We now use VASP and PBEsol to find out at what biaxial strain in the (001) plane the mean nearest-neighbour distance of TaNO (C2/m) comes to 1.9497 Å, allowing a tolerance of 0.0010 Å. Only the following settings are available for the runs: -1.6, -0.8, 0, +0.8 and +1.6 %.

We begin at 0 %, which gives 1.9471 Å. At the moment the value is too low. It helps to recall that stretching a crystal usually moves its atoms apart. Following this, we choose +1.6 %, and the result is 1.9597 Å. Because the target sits between the results at 0 % and +1.6 %, we run at +0.8 % next. The result is 1.9534 Å. No setting meets the tolerance. The target of 1.9497 Å falls between the results for 0 % and +0.8 %, which are next to each other in the list of settings. Of these, 0 % comes closest, giving 1.9471 Å. Drawing a straight line between the two results suggests the target would be reached at roughly +0.33 %.